For Ge (diamond), I searched for the biaxial strain in the plane normal to [111] that gives a shortest interatomic distance of 2.451 Å within 0.002 Å, using r2SCAN in the unnamed code. Only -2.08, -1.67, -1.25, -0.83, -0.42 and 0 % can be run, and nothing in between.

A first run at 0 % yields 2.457 Å. The value so far is too high. Since stretching a crystal usually moves its atoms apart, the next setting to try is -1.25 %, which gives 2.436 Å.

From a linear estimate the target lies at about -0.36 %, so next is -0.42 %, the closest available. It gives 2.450 Å. That is close enough to 2.451 Å to be within the tolerance, so no further runs are needed.